**Finding the pressure that gives C (diamond) a target minimum direct gap**

At which pressure does the minimum direct gap of C (diamond) reach 5.935 eV, within 0.006 eV? Calculations with r2SCAN in VASP answer this. Only the settings 0, 5, 10, 15 and 20 GPa are available for runs.

At 0 GPa, the first calculation gives 5.847 eV. The first run was made at an end of the range, and its value falls short of the target. This leaves settings on one side only, and 10 GPa, run next, gives 5.905 eV. The last two runs give a linear estimate of about 15.2 GPa, so the next run is at 15 GPa, the nearest available setting. It gives 5.933 eV. This is within the tolerance, so the search ends.